Goal of this workflow: among 15 crystals that contain sulfur, find one whose formation energy is within 0.0400 eV/atom of −0.3433 eV/atom. The candidates are calculated one at a time in SIESTA at the PBE+D3 level.

From earlier calculations, the volume per atom of every candidate is already known:

```
candidate     structure  volume per atom (Å³)
Cd7Se2S5          I-4m2                  26.5
MgZnCd2S4        P222_1                  23.2
Mg5ZnS6          P4/mmm                  17.6
Al2S3              R-3c                  17.5
Mg8TeSeS6            Pm                  24.5
GaS              P6_3mc                  22.3
Hg7Se2S5          I-4m2                  27.3
Mg6TeSeS4            R3                  25.1
Zn5CdSeS5          P3m1                  20.8
Cd2HgS3          P6_3mc                  24.9
CdHgTeS             R3m                  30.6
Bi2SO2             R-3m                  19.8
Bi2Sb2Te4SeS         Cm                  31.8
In4TeSe2S          P3m1                  30.9
InS                 R3m                  27.1
```

Earlier results for crystals that contain sulfur show that those with a larger volume per atom mostly have a higher formation energy. This guides which candidate to try next.

We start with Al2S3, which gives −1.1991 eV/atom.

Too low, so we pick a candidate with a larger volume per atom. InS has 27.1 Å³ and gives −0.6362 eV/atom.

Below target. Going to a larger volume per atom, we calculate CdHgTeS (30.6 Å³) and get −0.3293 eV/atom.

This is the crystal we were looking for, and the search ends here.